For AlIn3SbP3 (Cm), the share of In replaced by Ga is sought at which the lattice parameter b comes to 4.042 Å, with a tolerance of 0.005 Å. Each run is an AM05 calculation in SIESTA. Calculations are available only at 0, 16.7, 66.7, 83.3 and 100 %.

The search starts at 66.7 %, where the result is 4.056 Å.
Since the result is too high and its dependence on the setting is not yet known, a second run follows at 16.7 %. It yields 4.169 Å.
This moved away from the target. The search therefore turns to the other side, at 83.3 %, which gives 4.030 Å.
Between 66.7 % and 83.3 % no further setting is available, and neither of their results lies within the tolerance of the target value. The target, 4.042 Å, would be reached at about 76 % on a straight line between them. The closest result is that of 83.3 %, 4.030 Å.